**Finding a target maximum zone-centre phonon frequency without LO shift in crystals that contain indium**

Which of 8 crystals that contain indium has a maximum zone-centre phonon frequency without LO shift of 305 cm⁻¹, within 20 cm⁻¹? We calculate the maximum zone-centre phonon frequency without LO shift one candidate at a time with PET-OMat-S+D3(BJ) in UPET.

For each candidate, the mean nearest-neighbour distance is known from earlier calculations:

| candidate | structure | mean nearest-neighbour distance (Å) |
|---|---|---|
| InBiSe3 | C2/m | 2.774 |
| Sc6AlInN8 | Pmmm | 2.173 |
| In4BSb3As2 | Cm | 2.490 |
| LaSc6InN8 | C2/m | 2.220 |
| YSc3InN5 | Cm | 2.233 |
| Sc3In2N5 | R-3m | 2.268 |
| GaIn3Se4 | Cm | 2.590 |
| In8Se5S3 | Cm | 2.593 |

In crystals that contain indium, a lower maximum zone-centre phonon frequency without LO shift mostly goes with a larger mean nearest-neighbour distance, according to earlier results. This guides the search. The first candidate is LaSc6InN8. Its maximum zone-centre phonon frequency without LO shift comes out as 624 cm⁻¹. This is too high, so we pick a crystal with a larger mean nearest-neighbour distance: GaIn3Se4, at 2.590 Å. It gives 250 cm⁻¹. Fitting a straight line to the last two results points to about 2.536 Å in mean nearest-neighbour distance. Among those left, In4BSb3As2 is nearest with 2.490 Å. Its result is 552 cm⁻¹. Summary: no hit. Expected mean nearest-neighbour distance: between 2.490 Å and 2.590 Å, based on the results and the search rule. Untried candidates in that range: none. Closest result: GaIn3Se4, with 250 cm⁻¹.